This work finds, by MACE-MPA-0 calculations with MACE 0.3.16, the biaxial strain in the (001) plane for which the volume per atom of TaNbCo6 (P4/mmm) equals 12.311 Å³ to within 0.020 Å³. We considered exclusively the values -1.6, -0.8, 0, +0.8 and +1.6 %.

We start at 0 % and obtain 12.178 Å³. Physical reasoning sets the next step: stretching a crystal usually gives it more volume. As the value is too low, the search continues at +0.8 % and obtains 12.265 Å³.

Moving further in the same direction, we run at +1.6 % and obtain 12.345 Å³. Since neither +0.8 % nor +1.6 % gives a result within the tolerance, no setting is found, even though these neighbours bracket the target of 12.311 Å³. The closest is +1.6 %, at 12.345 Å³. By linear interpolation, the target corresponds to about +1.26 %.